### A target bulk modulus among crystals of four elements

Which of 13 crystals of four elements has a bulk modulus of 70 GPa, within 7 GPa? We calculated the bulk modulus for one candidate at a time with PBEsol in CP2K.

The mean nearest-neighbour distance of each candidate is already known from earlier calculations:

| candidate | structure | mean nearest-neighbour distance (Å) |
|---|---|---|
| K4Ag2BiAs | Amm2 | 3.04 |
| AlCd2AuSe4 | I-42m | 2.51 |
| AlCd2AgSe4 | I-42m | 2.51 |
| ZrNbPb2O6 | Fm-3m | 2.21 |
| GaBAsP | R3m | 2.10 |
| K4CdAsP | R3m | 2.95 |
| Al2InAsP2 | I-4m2 | 2.44 |
| CaTaNO2 | P4/mmm | 2.14 |
| KLaTi2O6 | Fm-3m | 2.11 |
| WMoPb2O8 | I-4 | 1.93 |
| CsKIBr | P4mm | 3.42 |
| SrAlSnH | P3m1 | 2.21 |
| BaTaNO2 | P4/mmm | 2.21 |

Among earlier results for crystals of four elements, those with a larger mean nearest-neighbour distance mostly have a lower bulk modulus, which guides the choice here. We began with CaTaNO2, which gives 211 GPa. Above the target, hence a larger mean nearest-neighbour distance: K4CdAsP, with 2.95 Å, gives 16 GPa. Too low. A smaller mean nearest-neighbour distance should help, so AlCd2AuSe4 (2.51 Å) comes next, giving 59 GPa. A straight line through the last two results puts the target at a mean nearest-neighbour distance of about 2.40 Å. Of those left, Al2InAsP2 comes nearest (2.44 Å), and it gives 73 GPa. This meets the target of 70 GPa, so it is the crystal in question.